### Crystals of three elements: locating a crystal with a prescribed shear modulus

We searched 10 crystals of three elements for a crystal whose shear modulus equals 142.4 GPa to within 5.0 GPa, calculating one candidate at a time with PET-MAD-S 1.6 in UPET 0.3.1. For each candidate, the volume per atom was already available from earlier calculations and is listed here.

```
candidate  structure  volume per atom (Å³)
YSc5N6          P2/m                 11.84
Ga4P3F3           C2                 16.96
MgHfB4          Immm                  9.74
AlW3C2      P6_3/mmc                 12.36
SiGe8Sn           Cm                 23.74
TiNbB2        P4/mmm                 12.02
Lu3ScAg4       Im-3m                 21.49
InCuAg2         Pmm2                 16.82
Sr3V2O8         R-3m                 14.04
Zr3Hf3N8        Imm2                 13.31
```

Earlier results for crystals of three elements had shown a tendency for those with a larger volume per atom to have a lower shear modulus, and the search made use of this. A first calculation for Ga4P3F3 yielded a shear modulus of 28.5 GPa. The next candidate, MgHfB4, was chosen for its smaller volume per atom of 9.74 Å³, because the previous value was too low. It gave 142.0 GPa. This matched the target of 142.4 GPa within the tolerance, so this crystal was the one being looked for.